# Setting the lattice parameter a of NbVN2 (P3m1) by adjusting the share of Nb replaced by Ta

Problem: find the share of Nb replaced by Ta for which the lattice parameter a of NbVN2 (P3m1) is 3.0599 Å, within 0.0010 Å. Method: calculations with PBEsol, carried out in Quantum ESPRESSO. Keep in mind that the crystal can be computed at 0, 33.3, 66.7 and 100 % only.

A first run is made at 0 %, and it gives 3.0692 Å. Next comes 33.3 %, which gives 3.0669 Å. It is chosen because the first run, made at the extreme setting, gave a value that was too high, so only settings on the opposite side are left to try. The direction was right, the step too short. A run at 100 %, further in the same direction, gives 3.0572 Å. A linear estimate based on the last two runs gives about 81 %. Running at the nearest setting, 66.7 %, yields 3.0629 Å. Since 66.7 % and 100 % are neighbouring settings whose results enclose the target of 3.0599 Å, and neither result falls within the tolerance, no available setting meets the target. We report 100 %, which comes closest with 3.0572 Å. A straight line between the two results puts the target at about 84 %.

The table below lists every run described above, in the order in which it was made.

| share replaced (%) | a (Å) |
|---|---|
| 0 | 3.0692 |
| 33.3 | 3.0669 |
| 100 | 3.0572 |
| 66.7 | 3.0629 |